**Finding the strain along [1-100] under uniaxial stress that gives Sn3N4 (P31c) a chosen volume per atom**

The target is a volume per atom of 17.68 Å³ for Sn3N4 (P31c), within 0.02 Å³, and the variable to adjust is the strain along [1-100] under uniaxial stress. Each run was a calculation with SevenNet-l3i5 in SevenNet. Because the available runs cover just -2.4, -1.2, 0, +1.2 and +2.4 %, the question can only be answered to the resolution of these settings.

A first run was made at 0 %, and the result is 17.53 Å³.

It is known that stretching a crystal usually gives it more volume. As the result up to this point was too low, this pointed towards +1.2 %, which gave 17.60 Å³.

The last two runs, joined by a straight line, point to about +2.6 %. At +2.4 %, the closest setting to that, the value is 17.67 Å³.

The result is within the tolerance of the target, so the search finished after three runs.